We sought, among 13 crystals of space group Cm, a crystal with a maximum zone-centre phonon frequency without LO shift of 673.0 cm⁻¹, within 20.0 cm⁻¹. The maximum zone-centre phonon frequency without LO shift was calculated for one candidate at a time with SevenNet-l3i5 in SevenNet. Each candidate's bulk modulus is already known from earlier calculations, and the values are tabulated as follows.

```
candidate     bulk modulus (GPa)
Al2B2SbAs3                 60.89
TaNb2CO2                  196.82
Ta2Nb4S15                  36.71
MnFe2Ni2Pd                142.30
Hf2TiNbO8                 174.08
Mg2Sn2SeS3                 32.21
Si7Ge3Pb2                  56.31
TiTa2CN2                  227.79
AlGa5AsN5                 132.16
Ta2Nb4Se15                 39.32
Ca2MgCd2HgO6               90.17
NaLiY2Te4                  23.45
Al5CoCu                   110.94
```

Among crystals of space group Cm, a higher bulk modulus has in earlier results mostly gone with a higher maximum zone-centre phonon frequency without LO shift. The selection of candidates was guided accordingly. For NaLiY2Te4, taken first, the result is 228.6 cm⁻¹. This is too low, so a crystal with a higher bulk modulus was chosen next: TaNb2CO2, with a bulk modulus of 196.82 GPa. It gives 661.5 cm⁻¹. This is the crystal sought, identified after two runs.